This entry searches 9 films that contain tungsten for one with a surface energy of 2.077 J/m², within 0.070 J/m². Candidates are calculated one by one with MACE-MPA-0 in MACE.

Earlier calculations give the mean nearest-neighbour distance of each candidate:

| candidate | crystal structure | film | mean nearest-neighbour distance (Å) |
|---|---|---|---|
| WMo2Si6(001) | Immm | 14.4 Å | 2.57 |
| TaW2(001) | Fmmm | 6.8 Å | 2.79 |
| WMo2(10-10) | CdI2 type | 3.8 Å | 2.48 |
| TiWSi2Ge2(100) | C2 | 8.3 Å | 2.55 |
| WP(11-20) | WC type | 9.6 Å | 2.43 |
| WMo3(0001) | R-3m | 4.6 Å | 2.49 |
| CuWO4(010) | P2/c | 5.5 Å | 1.90 |
| NbW(010) | Cmme | 9.2 Å | 2.75 |
| WP2(100) | C2/m | 7.4 Å | 2.42 |

Trend for films that contain tungsten: larger mean nearest-neighbour distance, mostly higher surface energy. Used to guide the search.

Starting with TiWSi2Ge2(100) gives a surface energy of 1.505 J/m².

This is too low. The next candidate is NbW(010), whose mean nearest-neighbour distance is larger, at 2.75 Å. It gives 2.670 J/m².

A straight line through the last two results puts the target at a mean nearest-neighbour distance of about 2.65 Å. Of the candidates left, WMo2Si6(001) comes nearest, with 2.57 Å. It gives 2.645 J/m².

Status: no match. Expected mean nearest-neighbour distance range: 2.55 Å to 2.57 Å, from the results so far and the search rule. Untried candidates in this range: none. Closest result: WMo2Si6(001), with 2.645 J/m².